Calculations with PBE in VASP 6.6.1 are used to find the pressure at which the lattice parameter a of Ga3InO6 (Cm) equals 12.6349 Å within 0.0200 Å. Only the settings 0, 2.5, 5 and 7.5 GPa are available for calculation, and no values in between can be run.

At 5 GPa, the first calculation gives 12.5938 Å.

It is known that pressure usually shortens the lattice parameters. Because the current value is too low, the next run used 2.5 GPa and obtained 12.6958 Å. No available setting meets the tolerance. The target of 12.6349 Å falls between the results of the adjacent settings 2.5 GPa and 5 GPa, with 5 GPa the closer at 12.5938 Å. By linear interpolation the target would be reached at about 4.0 GPa.